Calculations with PBE+D3(BJ) in GPAW were used to find the biaxial strain in the (100) plane at which W4SeS7 (Cm) has a minimum direct gap of 1.361 eV, within 0.010 eV. No setting other than -3.6, -2.4, -1.2 and 0 % is accessible to the calculations.

The initial run at -3.6 % resulted in 1.196 eV.

The search began at an extreme setting. That run gave a value below the target. All remaining candidates therefore lie on one side. The next run, at -2.4 %, gives 1.279 eV.

Drawing a straight line through the last two results gives about -1.2 % for the target. The closest setting available, -1.2 %, gave 1.358 eV.

This lies within the tolerance of the target value. No further runs are needed.